This section searches 13 crystals of space group Pm that contain tellurium for one whose shear modulus is 37.55 GPa, within 0.60 GPa. Each candidate is calculated separately with MACE-MPA-0 in MACE 0.3.16. The volume per atom of each candidate, known from earlier calculations, is listed in the following table.

| candidate | volume per atom (Å³) |
|---|---|
| Sc3Zr2HfFeTe2 | 21.50 |
| TiNbTe2Se2 | 27.24 |
| Hg8Te3Se2S3 | 31.80 |
| Mg2Hg2TeSe3 | 30.60 |
| Zn6TeSe3S2 | 23.40 |
| Cd4Te2SeS | 32.12 |
| Mg5ZnTeSe3S2 | 26.43 |
| Mg8TeSeS6 | 25.04 |
| Sn2BiSb3Te8 | 32.58 |
| GaInTeS | 30.98 |
| Bi2SbAs5Te6 | 29.98 |
| BiSb2As5Te6 | 29.30 |
| Mg4TeSe2S | 27.89 |

In selecting candidates, use was made of the observation that crystals of space group Pm that contain tellurium with a larger volume per atom mostly have a lower shear modulus, according to earlier results.

1. The first candidate is Mg2Hg2TeSe3, with a calculated shear modulus of 13.99 GPa.
2. The value falls short of the target. The next candidate therefore has a smaller volume per atom: Sc3Zr2HfFeTe2, at 21.50 Å³, which gives 37.24 GPa.

As the result lies within the tolerance, the search ended with this crystal.